This search examines 12 films with (11-20) faces for an electron affinity of 3.638 eV, with a tolerance of 0.060 eV. Each candidate is calculated individually with r2SCAN, using the unnamed code. The geometries were taken from an earlier relaxation with LDA. The table below lists the band gap of the candidates, taken from earlier calculations.

| candidate | crystal structure | film | band gap (eV) |
|---|---|---|---|
| In4As3N(11-20) | R3m | 8.1 Å | 0.9 |
| In2S3(11-20) | R-3 | 9.7 Å | 1.7 |
| Ga5AsP2N2(11-20) | R3m | 3.6 Å | 2.5 |
| Ga2AsP(11-20) | R3m | 3.9 Å | 1.9 |
| MgSnTeS(11-20) | R3m | 18.3 Å | 0.6 |
| Si3Ge3Sn2C2(11-20) | R3m | 3.7 Å | 0.3 |
| MgSiO3(11-20) | R-3 | 7.1 Å | 4.3 |
| Al2InBSb4(11-20) | R3m | 8.4 Å | 0.7 |
| Zr2SN2(11-20) | P6_3/mmc | 7.1 Å | 2.0 |
| MgSnN2(11-20) | R3m | 10.1 Å | 0.5 |
| Hg2AsI(11-20) | R3m | 8.9 Å | 1.5 |
| SiGe3(11-20) | R3m | 7.9 Å, H-capped | 1.4 |

The choice of candidates is guided by earlier results for films with (11-20) faces, in which a larger band gap mostly accompanies a smaller electron affinity.

1. The search begins with Si3Ge3Sn2C2(11-20), which gives 4.404 eV.
2. As the result exceeds the target, the next candidate should have a larger band gap. Hg2AsI(11-20), at 1.5 eV, is chosen and yields 3.731 eV.
3. Drawing a straight line through the two most recent results, one expects the target at a band gap of roughly 1.7 eV. Among those left, In2S3(11-20) (1.7 eV) is nearest, and its result is 5.172 eV.
4. For In2S3(11-20) the result departs from the target rather than approaching it. The band gap therefore cannot be the sole guide, and further candidates are examined. Since the result is too high, the search moves to a larger band gap. The candidate MgSiO3(11-20), whose band gap is 4.3 eV, gives 2.597 eV.
5. Since the result is too low, the search moves to a smaller band gap. The candidate Ga5AsP2N2(11-20), whose band gap is 2.5 eV, gives 3.358 eV.
6. A linear estimate from the two latest results gives a band gap of approximately 1.8 eV. Of the candidates not yet calculated, Ga2AsP(11-20) lies nearest at 1.9 eV, and it yields 3.649 eV.

This result matches the target within the tolerance, so the crystal is the one being looked for. The search required six runs.